We run GPAW with HSE06@PBE at several values of the thickness of a film with (110) faces until the band gap of GaP (zinc blende) lies within 0.040 eV of 1.981 eV. We take the crystal structures as relaxed with PBE and do not relax them again. The setup permits runs at 3.9, 7.8, 11.7 and 15.6 Å. No intermediate or further settings enter the calculation.

We begin with a run at 3.9 Å. It gives 2.621 eV. With the first setting at the edge of the range and its value too high, the search has only one direction to go. It proceeds to 11.7 Å, which gives 1.836 eV.

Since the results at 3.9 Å and 11.7 Å bracket the target, we choose 7.8 Å, which lies in between, and obtain 1.954 eV. This lies within the tolerance, and the search ends after three runs.